Among 13 crystals that contain bismuth, we look for one with a transverse speed of sound of 1.70 km/s, to within 0.10 km/s. Each candidate is calculated in turn with MACE-MPA-0, using MACE.

Each candidate's mean atomic mass is known in advance. Here they are.

```
candidate         structure  mean atomic mass (u)
GaBiO4               P3_121                 57.12
Al12BiSb4AsP6            Cm                 53.36
ScNiBi         half-Heusler                104.21
Na6BiSbO8                P2                 37.29
Li2VBiO6               P4/m                 36.98
TiAlBi2O6                R3                 58.88
BiSb2As5Te6              Pm                113.77
BaNaTiBiO6            F-43m                 51.32
CuAg2Bi                P3m1                122.07
GaBiSbAs                R3m                118.85
ZnInNiBi               P3m1                111.97
Bi2O5                  Cmmm                 71.14
KRu2BiO6             P4/mmm                 54.62
```

For crystals that contain bismuth, earlier results suggest that where the mean atomic mass is higher, the transverse speed of sound is mostly lower. That points us toward the next candidate.

The search begins with Li2VBiO6, whose transverse speed of sound turns out to be 3.33 km/s. Too high. The next candidate, ScNiBi, has a higher mean atomic mass of 104.21 u and gives 2.46 km/s. The result exceeds the target. Next comes GaBiSbAs, with a higher mean atomic mass of 118.85 u, and it gives 1.32 km/s. The straight line through the two most recent results meets the target at a mean atomic mass near 113.97 u. So BiSb2As5Te6 is next, at 113.77 u, and it gives 1.55 km/s. Since the value is too low, we pick a candidate with a lower mean atomic mass. That is ZnInNiBi, at 111.97 u, which yields 1.68 km/s. With this crystal the target of 1.70 km/s is met, and the search ends after five runs.